**Crystals that contain sulfur: search by effective electron mass**

Target: effective electron mass = 0.25 mₑ ± 0.02 mₑ. Candidates: 12 crystals that contain sulfur. Method: AM05 in VASP 6.6.1, one candidate per run. Crystal structures were relaxed beforehand with PBE. Earlier calculations give the following values of band gap for the candidates.

```
candidate	band gap (eV)
Li4Ge2Se5S (P1)	1.6
Ba4Zr2Hf2S11O (I4/mmm)	0.6
Sn4SeS7 (R3m)	1.0
Pb3SeS2 (Imm2)	0.5
ZrSn3S8 (R-3m)	0.6
GaAgSeS (C2)	0.5
Hf4SeS7 (R3m)	0.5
Zn6SeS5 (P3m1)	1.5
Hf3TiS8 (P-4m2)	0.3
GaAgSeS (Pc)	0.4
Ba2ZrHfSO5 (Imma)	2.4
Na3SbSe2S2 (Fmm2)	1.4
```

In earlier results for crystals that contain sulfur, the effective electron mass mostly rises with the band gap: a larger band gap goes with a larger effective electron mass. The candidates are chosen accordingly.

Starting with Li4Ge2Se5S, the calculated effective electron mass is 0.43 mₑ.

Since the value lies above the target, Sn4SeS7 is chosen for its smaller band gap of 1.0 eV. It yields 0.42 mₑ.

Too high. Next: GaAgSeS (C2), with a smaller band gap (0.5 eV). Result: 0.08 mₑ.

The result falls short of the target. The next candidate has a larger band gap: Ba4Zr2Hf2S11O (0.6 eV), giving 0.24 mₑ.

This is the crystal sought. The search is complete after four runs.